Target: a minimum direct gap of 5.136 eV, within 0.200 eV, for one of 11 crystals of space group C2/c. Calculations are done one at a time with PBE in GPAW 26.7.0. All calculations start from structures relaxed with PBEsol. Known mean atomic masses of the candidates:

| candidate | mean atomic mass (u) |
|---|---|
| YNbO4 | 40.97 |
| Li2CO3 | 12.31 |
| SrAl4O7 | 25.63 |
| SrC2S2N2 | 29.11 |
| Si2SnO6 | 30.10 |
| KNaTiO3 | 26.33 |
| Cu2PbO2 | 73.26 |
| Cu2GeO2 | 46.34 |
| TaAlO4 | 45.32 |
| KFeTe2 | 87.54 |
| RbLiF2 | 32.60 |

Choice of candidate uses a trend from earlier results: among crystals of space group C2/c, those with a higher mean atomic mass mostly have a smaller minimum direct gap.

1. The first calculation, for TaAlO4, gives 3.377 eV.
2. The result lies below the target. The next candidate therefore has a lower mean atomic mass: KNaTiO3, at 26.33 u, which gives 3.754 eV.
3. The result is below target. Next comes Li2CO3, whose mean atomic mass is lower at 12.31 u, and it gives 5.225 eV.

This crystal fits the target, and the search ends after three runs.